Searching films that contain germanium for a target work function

The candidates are 10 films that contain germanium, and the target is a work function of 5.267 eV, within 0.060 eV. Calculations with PBE in VASP treat them one at a time. Earlier calculations give the mean nearest-neighbour distance of each candidate, listed in the table below.

\begin{tabular}{lrrr}
\hline
candidate & crystal structure & film & mean nearest-neighbour distance (Å) \\
\hline
WMoSi2Ge2(100) & – & 8 Å, Ge at the surface & 2.62 \\
ZnGeN2(10-10) & R-3m & 5.2 Å & 1.93 \\
HfVGe(001) & I4/mmm & 7.2 Å & 2.65 \\
W2Si2GeC(010) & – & 8 Å, C at the surface & 2.30 \\
Si2GeC(11-20) & R3m & 5.1 Å & 2.00 \\
CoPtSiGe(100) & P2\_1 & 4.8 Å & 2.38 \\
ScAuGe(100) & P4/nmm & 4.8 Å & 2.70 \\
YPdGe(110) & half-Heusler & 4.5 Å & 2.61 \\
CoNiSiGe(010) & Pmc2\_1 & 17.8 Å & 2.29 \\
NiPdGe(100) & P4/nmm & 9.1 Å & 2.41 \\
\hline
\end{tabular}

For films that contain germanium, earlier results link a larger mean nearest-neighbour distance with a smaller work function in most cases, which indicates where to look next.

For YPdGe(110), the first candidate, the result is 3.149 eV. A value that is too low calls for a smaller mean nearest-neighbour distance, so ZnGeN2(10-10), whose mean nearest-neighbour distance is 1.93 Å, is calculated next, giving 5.277 eV. This crystal meets the target of 5.267 eV, so the search ends after two runs.